Finding a set density among crystals of space group P4/mmm

Which of 12 crystals of space group P4/mmm has a density of 2.11 g/cm³, within 0.30 g/cm³? Runs with PBEsol in VASP test one candidate at a time.

Known mean atomic mass of the candidates:

```
candidate,mean atomic mass (u)
AuSbBr4,106.4
LuMgH5,29.2
YBeCl5,39.3
MgBH5,5.7
FeCo3,58.2
O,16.0
YCuCl4,49.0
LaTlS2,101.9
MgPbO2,65.9
LiHF2,11.5
H,1.0
MgTlBr5,89.7
```

Guide for the search: in earlier results for crystals of space group P4/mmm, the density is mostly higher where the mean atomic mass is higher. H is calculated first. The density is 0.19 g/cm³. Below the target. Next candidate: LuMgH5, with a higher mean atomic mass of 29.2 u. Result: 5.93 g/cm³. A straight line through the last two results puts the target at a mean atomic mass of about 10.4 u. Of the candidates left, LiHF2 comes nearest with 11.5 u, and it gives 2.91 g/cm³. A linear estimate places the target near a mean atomic mass of 6.8 u. The next candidate is MgBH5 (5.7 u), the closest of those remaining, with a result of 1.64 g/cm³. Status after four runs: no crystal found. The wanted mean atomic mass lies between 5.7 u and 11.5 u, according to the data and the search rule. No candidate left to try has a mean atomic mass in this window. The closest result came from MgBH5 (1.64 g/cm³).